The question to be answered is which of 9 crystals of space group R3 has a band gap of 0.948 eV, within 0.100 eV. The band gap is calculated for one candidate at a time with PBE in GPAW 26.7.0. The following values of the mean nearest-neighbour distance are available from earlier calculations.

| candidate | mean nearest-neighbour distance (Å) |
|---|---|
| MgZnSiSnO6 | 1.90 |
| Al4NiPt3 | 2.53 |
| Ca2ZrHfS6 | 2.60 |
| Al8AsP7 | 2.35 |
| Si3Ge | 2.38 |
| ZnCdSi2O6 | 1.86 |
| Ge7Sn | 2.52 |
| Ta3ZnMo3Ge | 2.59 |
| AlIn6Sb7 | 2.80 |

Among crystals of space group R3, a larger mean nearest-neighbour distance has mostly been found to go with a smaller band gap. The choice of candidates is guided accordingly.

A first calculation is made for AlIn6Sb7, giving 0.000 eV. This is too low, so a crystal with a smaller mean nearest-neighbour distance is taken next: Ge7Sn, whose mean nearest-neighbour distance is 2.52 Å. It gives 0.000 eV. The value lies below the target. A candidate with a smaller mean nearest-neighbour distance is therefore needed, and Al8AsP7, with 2.35 Å, is calculated, giving 0.904 eV. This crystal is therefore the one sought, and the search is ended.